# Biaxial strain in the (0001) plane needed for a given effective hole mass in Li2TaNbO6 (R3)

Li2TaNbO6 (R3): the biaxial strain in the (0001) plane that gives an effective hole mass of 2.166 mₑ within 0.006 mₑ is sought. Each run uses PBEsol in Quantum ESPRESSO. The grid of settings is fixed at -1.6, -0.8, 0, +0.8 and +1.6 %, so every run has to use one of these.

Starting at 0 %: 2.119 mₑ. The value falls short of the target. A probe at -0.8 % returns 2.066 mₑ.

The last two runs put the target at about +0.71 % on a straight line. The closest setting, +0.8 %, gives 2.150 mₑ. Moving further in the same direction, to +1.6 %: 2.164 mₑ. Close enough to the target of 2.166 mₑ. Search finished.